Using VASP and r2SCAN+D3(BJ), the density is calculated for candidates from a set of 12 crystals that contain zirconium, one at a time, until a value within 0.10 g/cm³ of 5.55 g/cm³ is found.

Candidates and their known mean atomic mass:

| candidate | structure | mean atomic mass (u) |
|---|---|---|
| Zr2TeSeS2 | Cm | 76 |
| ZrSn3Se3S5 | P1 | 70 |
| ZrTe3 | P2_1/m | 119 |
| Zr4Te5Se3 | Pm | 103 |
| NaZr2HO5 | Cm | 32 |
| ZrSnS4 | P2/m | 56 |
| ZrHf2TiSe8 | P-3m1 | 94 |
| ZrTaW2Se5S3 | Pm | 94 |
| ZrTi2Te2Se4 | C2/m | 84 |
| ZrSe2 | I4_1/amd | 83 |
| ZrW3Te4S4 | P3m1 | 107 |
| ZrHfTi2Te8 | P2/m | 116 |

Selection rule, valid for crystals that contain zirconium: a higher mean atomic mass mostly indicates a higher density, according to earlier results. For ZrTaW2Se5S3, the first crystal calculated, the density comes out as 7.43 g/cm³. To lower the result, ZrSnS4 is chosen, whose mean atomic mass is lower (56 u). Its value is 4.07 g/cm³. Since the value falls short of the target, the search moves to a higher mean atomic mass. ZrTi2Te2Se4, at 84 u, gives 5.59 g/cm³. This is the crystal that was looked for. No further candidates are examined.